Among 10 crystals of space group I4/mmm that contain nickel, we look for one whose net spin moment per atom lies within 0.050 μB of 1.147 μB. The calculations use FLEUR at the PBE level, one candidate at a time. The geometries used here were obtained from an earlier relaxation with PBEsol.

Each candidate's density of states near the Fermi level has already been calculated. The values are summarised in the table below.

| candidate | DOS within 0.2 eV of the Fermi level (states/eV per atom) |
|---|---|
| Ni2Pt | 1.5 |
| Ni | 1.3 |
| CoNi2Cu2 | 1.3 |
| FeNi2 | 0.8 |
| Ni2Pd | 1.6 |
| PrNi2B2C | 1.6 |
| Fe2NiPt | 0.6 |
| Ni2Cu2Ir | 1.4 |
| CrNi3 | 0.9 |
| Fe2CoNi | 1.1 |

Earlier results for crystals of space group I4/mmm that contain nickel show that those with a higher density of states near the Fermi level mostly have a smaller net spin moment per atom, and this guides the choice of the next candidate. First, Fe2NiPt is calculated, giving 1.604 μB. Since the value is too high, CrNi3 is tried next because of its higher density of states near the Fermi level of 0.9 states/eV per atom. Its result is 0.306 μB. Linear estimate for the density of states near the Fermi level at the target: about 0.7 states/eV per atom. Nearest remaining candidate: FeNi2, at 0.8 states/eV per atom, giving 1.247 μB. After three runs, the workflow stops without finding a suitable crystal. The rule that guided the search, taken together with the values obtained, places the required density of states near the Fermi level between 0.8 states/eV per atom and 0.9 states/eV per atom. No untried candidate lies within that interval. The nearest value came from FeNi2, with 1.247 μB.